We sought which of 14 crystals of space group P2/m has a Debye temperature of 372 K, within 10 K, calculating the Debye temperature one candidate at a time with PET-OMat-S in UPET 0.3.1.

For each candidate, the table below gives the mean nearest-neighbour distance obtained in earlier calculations.

```
candidate,mean nearest-neighbour distance (Å)
Co4NiCu2Ru,2.52
LuScBiP,2.80
NaScZn4P4,2.47
Co3AuSn4,2.58
Nb3W,2.82
Co2NiRuSi8,2.34
In6CoCu2Pd3,2.69
Zr2TiCrN4,2.17
Fe2CoNi,2.43
Fe2CoPt,2.61
Hf5TiN6,2.23
Ti2NbCo4Ag,2.49
Fe2CoPd,2.60
CrMoAs4,2.51
```

For crystals of space group P2/m, earlier results indicate that the Debye temperature is mostly lower where the mean nearest-neighbour distance is larger. We use this to guide the choice.

1. For the first candidate, NaScZn4P4, the calculation gives 408 K.
2. Being too high, this led us to a candidate with a larger mean nearest-neighbour distance, namely Co4NiCu2Ru (2.52 Å), for which the calculation gives 422 K.
3. For Co4NiCu2Ru, the result moved away from the target rather than toward it, indicating that more than the mean nearest-neighbour distance is at play. With the result above the target, we turned to Fe2CoPd, whose mean nearest-neighbour distance of 2.60 Å is larger, and found 364 K.

With this result, the search has found the crystal it was looking for, after three runs.